Ionisation energy of films with (010) faces: search for a set value

We seek, among 9 films with (010) faces, one whose ionisation energy is 6.65 eV within 0.06 eV, calculating the ionisation energy of one candidate at a time with HSE06@PBE in GPAW. Structural relaxation was done separately, with PBEsol. Values of band gap from earlier calculations are as follows.

| candidate | crystal structure | film | band gap (eV) |
|---|---|---|---|
| SnS(010) | Pnma | 6.0 Å | 1.132 |
| PbF2(010) | Pnma | 5.8 Å | 5.718 |
| BaSeO3(010) | P2_1/m | 8.5 Å | 5.050 |
| TaNbO5(010) | P2_1/m | 3.8 Å | 4.669 |
| Ge2PNO(010) | Cc | 9.3 Å | 2.132 |
| GaInAsP(010) | Cm | 4.1 Å | 2.288 |
| ZnBe2CdTe3Se(010) | Cm | 10.3 Å | 2.720 |
| MgZnO2(010) | Pmc2_1 | 11.2 Å | 3.498 |
| MgCd2HgSe4(010) | Cm | 6.4 Å | 2.309 |

Earlier results for films with (010) faces show that those with a larger band gap mostly have a higher ionisation energy. This guides the choice among the candidates. First candidate: ZnBe2CdTe3Se(010), with an ionisation energy of 5.92 eV. Too low, so a crystal with a larger band gap is next: MgZnO2(010), with band gap 3.498 eV. It gives 6.65 eV. The result matches the target 6.65 eV, so this is the crystal looked for. The search stops after two runs.